### Exercise: screening crystals that contain mercury for a target shear modulus

Exercise: search 15 crystals that contain mercury for a shear modulus of 6.0 GPa. The tolerance is 0.7 GPa. We calculate one candidate at a time with SevenNet-l3i5 in SevenNet 0.13.0. Earlier calculations give the mean nearest-neighbour distance of each candidate. The table below lists these values.

| candidate | structure | mean nearest-neighbour distance (Å) |
|---|---|---|
| Cu2HgSnSe4 | I-4 | 2.491 |
| Li12AgHg3 | Pm-3m | 2.811 |
| CuAgHgI4 | P222 | 2.704 |
| HgS | wurtzite | 2.600 |
| Ag2HgSnS4 | Ama2 | 2.490 |
| HgBiO2 | P6_3/mmc | 2.403 |
| Zn5Hg2TeS6 | R3m | 2.422 |
| GaCuHg2S4 | Ama2 | 2.386 |
| ZnHgTeSe | P3m1 | 2.598 |
| Zn7HgSeS7 | Pm | 2.381 |
| Mg3CdHg2Te6 | Pm | 2.836 |
| Be4HgTe5 | I-4m2 | 2.505 |
| Ca2MgCd2HgO6 | Cm | 2.195 |
| MgZnHg2Se4 | C2 | 2.595 |
| Hg2SeS | P3m1 | 2.643 |

For crystals that contain mercury, earlier results link the mean nearest-neighbour distance to the shear modulus. A larger mean nearest-neighbour distance mostly comes with a lower shear modulus. The search follows this trend.

We start with Ca2MgCd2HgO6. The calculation gives 23.6 GPa. Too high. Next comes CuAgHgI4, with a larger mean nearest-neighbour distance of 2.704 Å. It yields 5.9 GPa. The tolerance is met. We have found the crystal after two runs.